The search covers 12 crystals that contain magnesium. Density is calculated successively with PET-MAD-S 1.6 in UPET until a value within 0.200 g/cm³ of 3.363 g/cm³ is found.

Mean atomic mass is already known for each candidate:

```
candidate            mean atomic mass (u)
MgZnPt (Imma)                        94.9
SrMgS2 (R-3m)                        44.0
Mg4Hg2Te3Se3 (P3m1)                  93.2
MgHgSe2 (P-4m2)                      95.7
Mg2ZnTl (F-43m)                      79.6
Mg4SiGe (R-3m)                       33.0
MgPb4Se4S (I4mm)                    120.1
LaMg2Te3F (P-6m2)                    84.2
MgH2 (Imma)                           8.8
MgZn3HgTe5 (R3m)                    105.9
Mg5TeS4 (R-3m)                       37.7
MgTe (zinc blende)                   76.0
```

For crystals that contain magnesium, earlier results indicate that the density is mostly higher where the mean atomic mass is higher. Candidates are selected accordingly.

For MgTe, the first candidate, the calculation gives 3.740 g/cm³. The value is too high. SrMgS2, whose mean atomic mass is lower at 44.0 u, is calculated next and gives 3.284 g/cm³. This crystal fits the search, which ends after two runs.